Among 10 crystals that contain tin, one with an effective hole mass of 0.5 mₑ, within 0.1 mₑ, was sought. Candidates were calculated one after another with PW91 in SIESTA.

Values of band gap for all candidates were available from earlier calculations and are tabulated below.

| candidate | structure | band gap (eV) |
|---|---|---|
| Si2GeSnO8 | P1 | 2.740 |
| Sr3ZrSn2O9 | Cmmm | 1.901 |
| Cs2Sn2Br3Cl3 | Amm2 | 0.873 |
| CdSn3O4 | Cm | 0.397 |
| HfGeSn2O8 | Immm | 0.819 |
| Si2GeSnO8 | C2 | 2.975 |
| SrSnS2 | Pmm2 | 0.366 |
| SiSn3O8 | Cmmm | 0.420 |
| Cs2SnPbBr3Cl3 | Pm | 1.331 |
| Si3SnO8 | C2 | 3.091 |

The search drew on earlier results for crystals that contain tin, in which a larger band gap mostly coincided with a larger effective hole mass.

1. For Si2GeSnO8 (P1), the first candidate, the result was 3.1 mₑ.
2. Since the value exceeded the target, SiSn3O8 was chosen for its smaller band gap of 0.420 eV. Its result was 1.7 mₑ.
3. The result lay above the target. The next candidate, SrSnS2, had a smaller band gap (0.366 eV) and gave 0.1 mₑ.
4. Since the value fell short of the target, CdSn3O4 was chosen for its larger band gap of 0.397 eV. Its result was 0.7 mₑ.

After four runs, no crystal was found. The results and the search rule placed the band gap of the wanted crystal between 0.366 eV and 0.397 eV, and none of the remaining candidates lay in that interval. The nearest value came from CdSn3O4, with 0.7 mₑ.